## Screening crystals that contain ruthenium for a given mean nearest-neighbour distance

The task is to find, among 12 crystals that contain ruthenium, one with a mean nearest-neighbour distance within 0.03 Å of 2.69 Å. Each candidate requires a separate PBE calculation in VASP 6.6.1.

Values of mean atomic mass, already known for all candidates, are as follows.

| candidate | structure | mean atomic mass (u) |
|---|---|---|
| NbAlAgRu | F-43m | 82.2 |
| SrRuSO2 | P4/mmm | 50.5 |
| CdRuAsP | R3m | 79.8 |
| Ru5Re | P-62m | 115.3 |
| PtRu5 | P-6m2 | 116.7 |
| CaRuO3 | I4/mcm | 37.8 |
| RuRe | P-3m1 | 143.6 |
| MnFe2Ni7Ru2 | Pmmm | 65.0 |
| Ta2RuN3 | P-62m | 84.2 |
| Ta3Nb2Ru3 | R-3m | 129.0 |
| CoNi2Ru | F-43m | 69.3 |
| RuSb2 | Pnnm | 114.9 |

In earlier results for crystals that contain ruthenium, the mean nearest-neighbour distance mostly rises with the mean atomic mass: a higher mean atomic mass goes with a larger mean nearest-neighbour distance. The candidates are chosen accordingly. The first run, on CoNi2Ru, yields 2.50 Å. Since the value lies below the target, Ta2RuN3 is chosen for its higher mean atomic mass of 84.2 u. It yields 2.07 Å. The result for Ta2RuN3 does not follow the rule of thumb and moves away from the target. The mean atomic mass alone does not govern the outcome. The search continues. Since the value lies below the target, RuRe is chosen for its higher mean atomic mass of 143.6 u. It yields 2.67 Å. The tolerance is met, and this crystal is the one looked for. The search took three runs.